Sought: a crystal among 12 crystals that contain phosphorus with a transverse speed of sound of 2.101 km/s, to within 0.070 km/s. Calculations use PET-OMat-S in UPET, one candidate after another. Already available for each candidate is its mean atomic mass, as follows.

| candidate | mean atomic mass (u) |
|---|---|
| Al2InAsP2 (Imm2) | 50.9 |
| Al2AsP (P3m1) | 40.0 |
| Ga6Sb3As2P (Pm) | 80.4 |
| AlGaBiP (P3m1) | 84.2 |
| Hf2PN (R-3m) | 100.5 |
| Al2PN (R-3m) | 24.7 |
| Ta2WMoP4 (Pm) | 95.7 |
| Al2SbP (P-4m2) | 51.7 |
| In4As2PN (P1) | 81.8 |
| MgSiAsP (I2_12_12_1) | 39.6 |
| Ta2NbPO10 (Cm) | 46.1 |
| ScCo3P2 (P6/mmm) | 47.3 |

For crystals that contain phosphorus, earlier results show that the transverse speed of sound is mostly lower when the mean atomic mass is higher, so the next candidate is chosen with that in mind.

The first candidate is AlGaBiP, and its transverse speed of sound comes out as 2.012 km/s. The value falls short, so the next candidate has a lower mean atomic mass: Ga6Sb3As2P (80.4 u), giving 2.535 km/s. That lies above the target. Choosing a higher mean atomic mass leads to In4As2PN, at 81.8 u, which gives 2.286 km/s. After three runs, the search ends without a match. The results and the search rule point to a mean atomic mass between 81.8 u and 84.2 u, and none of the remaining untried candidates lies in that range. The closest was AlGaBiP, with 2.012 km/s.